The task is to find the pressure that gives LiBiO3 (R-3c) a band gap of 0.94 eV, to within 0.01 eV. The runs use PBEsol in the unnamed code. Calculations are available only at the following settings: 0, 2, 4 and 8 GPa.

We start at 0 GPa and obtain 0.71 eV. Starting at an extreme setting gave a value below the target. The remaining candidates therefore all lie on one side, and 4 GPa is tried next. The result is 0.83 eV. A straight line through the last two runs reaches the target at about 7.7 GPa. The nearest available setting is 8 GPa, which gives 0.94 eV. Here the result meets the tolerance, and the search ends.